The aim here is to find the share of Si replaced by Ge that gives Pt2Si (I4/mmm) a density of 14.790 g/cm³, within 0.010 g/cm³. I ran the calculations with PET-OMat-S in UPET 0.3.1. The available settings are 0, 25, 50, 75 and 100 %. No runs are possible between or beyond these values.

At 0 %, the first run gave 14.706 g/cm³.
My first run used a setting at one end of the available range, and its value was already too low. That left only the settings on one side, so I ran 25 % next, which gave 14.786 g/cm³.
Since this lies within the tolerance, no further runs were needed. The search took two runs in total.